Calculations with GLLB-SC in GPAW, made for one candidate at a time, are to find which of 12 crystals of three elements has a minimum direct gap of 5.1 eV, within 0.3 eV. The crystal structures had been relaxed beforehand with PBE. The candidates and their known mean atomic masses are as follows.

| candidate | structure | mean atomic mass (u) |
|---|---|---|
| Al5InSb6 | Cm | 82 |
| Ga3As2P | P6_3mc | 65 |
| Li4TiO4 | Cmcm | 16 |
| CaCdF4 | R-3m | 38 |
| ZrHf3O8 | Amm2 | 63 |
| HfPbO3 | P4mm | 87 |
| PbTiO3 | cubic perovskite | 61 |
| BaZrO3 | cubic perovskite | 55 |
| RbYS2 | R-3m | 60 |
| Ba3BiN | P6_3/mmc | 127 |
| SnPbCl4 | R-3m | 78 |
| MgZnO2 | R3m | 30 |

The choice of candidates rests on earlier results for crystals of three elements: in these, a higher mean atomic mass usually comes with a smaller minimum direct gap.

The first candidate is Al5InSb6, whose minimum direct gap comes out as 1.4 eV.

The result is too low. The next candidate therefore has a lower mean atomic mass: CaCdF4, at 38 u, which gives 8.1 eV.

The last two results, joined by a straight line, point to a mean atomic mass of about 58 u. The next candidate is RbYS2, whose mean atomic mass of 60 u comes closest, and it gives 5.2 eV.

The result agrees with 5.1 eV within the tolerance, which identifies this crystal as the one sought.